This search goes through 9 crystals of the Cu3Au type, calculating the density of states near the Fermi level of each in turn with WC in Elk, until one reaches 1.66 states/eV per atom within 0.06 states/eV per atom. All crystal structures had been relaxed with r2SCAN before these calculations.

Listed below: the known mean atomic mass of all candidates.

| candidate | mean atomic mass (u) |
|---|---|
| Pt3Ge | 164 |
| Ti3Au | 85 |
| Ti3Ga | 53 |
| Ti3Al | 43 |
| Ti3Cu | 52 |
| Ti3In | 65 |
| MgAg3 | 87 |
| Pt3Sn | 176 |
| Ti3Ag | 63 |

The choice is guided by earlier results for crystals of the Cu3Au type: where the mean atomic mass is higher, the density of states near the Fermi level is mostly lower.

A first calculation, for Pt3Ge, returns 0.39 states/eV per atom. Since the result falls short of the target, Ti3Ag follows, with a lower mean atomic mass of 63 u, and yields 1.88 states/eV per atom. From the last two results, a straight line points to a mean atomic mass near 78 u. Running Ti3Au, at 85 u, gives 1.64 states/eV per atom. This is the crystal that was looked for. It meets 1.66 states/eV per atom, and the search needed three runs.